Target for NaCrTeS4 (P2/m): mean nearest-neighbour distance of 2.5279 Å, tolerance 0.0005 Å. The setting varied is strain along [010] under uniaxial stress. Calculations use PBE in VASP 6.6.1. We can compute at -4.5, -3, -1.5 and 0 %, and at no setting in between.

Starting at -4.5 %: 2.5206 Å. As stretching a crystal usually moves its atoms apart, a value that is too low calls for a step toward -3 %. That run gives 2.5246 Å. Straight-line estimate: -1.8 %. Next run at -1.5 %, the nearest available, returns 2.5276 Å. This result is close enough to 2.5279 Å, and the search ends.

All runs described above are listed below in the order they were made.

| strain (%) | mean nearest-neighbour distance (Å) |
|---|---|
| -4.5 | 2.5206 |
| -3 | 2.5246 |
| -1.5 | 2.5276 |